Among 12 crystals of three elements, the question is which has a mean nearest-neighbour distance of 2.613 Å, within 0.030 Å. To answer it, candidates are calculated in turn with SevenNet-l3i5 in SevenNet 0.13.0. The table below lists each candidate with its mean atomic mass, which is known in advance.

\begin{tabular}{lrr}
\hline
candidate & structure & mean atomic mass (u) \\
\hline
HfSi3O8 & C2/m & 33 \\
Nb2MoN3 & P-6m2 & 54 \\
LaP3O9 & C222\_1 & 29 \\
Cu2PtRh & R3m & 106 \\
LiBS2 & R3m & 20 \\
MgHfAs2 & I-42d & 88 \\
Sc3InC & Pm-3m & 52 \\
Ni2Cu2N & P4/mmm & 52 \\
Fe2CoO4 & spinel & 34 \\
Sc3AlO6 & R3 & 26 \\
Ni3PtSi8 & P4/mmm & 50 \\
AuPtSi2 & P2\_1/m & 112 \\
\hline
\end{tabular}

Within crystals of three elements, the mean nearest-neighbour distance has mostly been larger where the mean atomic mass is higher, according to earlier results. This rule, limited to crystals of three elements, steers the choice of candidates.

First calculated is LiBS2, and the result is 1.989 Å. That is too low, so the next candidate has a higher mean atomic mass: MgHfAs2, with 88 u. It gives 2.611 Å. That is within the tolerance of the target, and this crystal is the one we wanted.